## On the biaxial strain in the (001) plane required for a chosen strain normal to the plane in TiVSi4 (F222)

This study identifies, by calculation, the biaxial strain in the (001) plane required for the strain normal to the plane of TiVSi4 (F222) to equal 0.5 % within 0.1 %. All runs use r2SCAN as implemented in GPAW. The settings considered here are limited to -3, -1.5, +1.5 and +3 %.

An initial run at +3 % yields −1.0 %. The present value is too low. Because a crystal that is stretched in a plane usually gets thinner across it, the appropriate next setting is +1.5 %, and this yields −0.5 %. A linear estimate based on the last two runs places the target near −1.5 %. The closest setting available is −1.5 %, which yields 0.5 %. This value meets the target within the tolerance, and no further calculations are required.